### Reaching a target in-plane stress in PbF2 (fluorite) by varying the biaxial strain in the (001) plane

We want the biaxial strain in the (001) plane at which PbF2 (fluorite) has an in-plane stress of −2.5 GPa. A deviation of up to 0.2 GPa is acceptable. The calculations use PET-OMAD-S in UPET. Runs are available only at -2.4, -1.2, +1.2 and +2.4 %.

First run: at +1.2 %, the result is 1.1 GPa. So far the value is too high. We know that more stretching needs more tensile stress. The search therefore moves to −1.2 %. The result is −1.1 GPa. Draw a straight line through the last two results. It meets the target near −2.7 %. We run the nearest setting, −2.4 %, and get −2.4 GPa. With −2.4 GPa at −2.4 %, the target of −2.5 GPa is met. The search ends after three runs.